This section searches for the biaxial strain in the (100) plane that brings the volume per atom of FeNiB2 (I-4m2) to 8.03 Å³, to within 0.01 Å³, using PBE calculations in VASP 6.6.1. The choice is limited to 0, +1.2, +2.4 and +3.6 %, since these are the only settings at which runs can be made.

A first run is made at +2.4 %. It gives 8.22 Å³. Here the value is too high, and stretching a crystal usually gives it more volume. This points to +1.2 % as the next setting, which yields 8.13 Å³. A linear estimate from the last two results places the target near -0.1 %, so the next run is at 0 %, the closest setting. It gives 8.03 Å³. Since this falls within the tolerance, the search is complete after three runs.

All runs from the preceding steps appear in the table below, kept in the order in which they were made.

```
strain (%)  volume per atom (Å³)
2.4                         8.22
1.2                         8.13
0                           8.03
```